Target: a volume per atom of 25.18 Å³ for Ge3Sn (P3m1), with a tolerance of 0.04 Å³. We vary the strain along [0001] under uniaxial stress and calculate each case with LDA in VASP. Any run has to use one of -2.4, -1.2, 0, +1.2 and +2.4 %. Settings in between are not available.

Starting from -2.4 %, we obtain 24.99 Å³. The value so far is too low. Since stretching a crystal usually gives it more volume, the next setting to try is 0 %, and it gives 25.36 Å³.

The linear estimate from the last two runs is about -1.2 %. The nearest setting we can use is -1.2 %: 25.18 Å³. -1.2 % gives 25.18 Å³, which is within range of 25.18 Å³. We are done after three runs.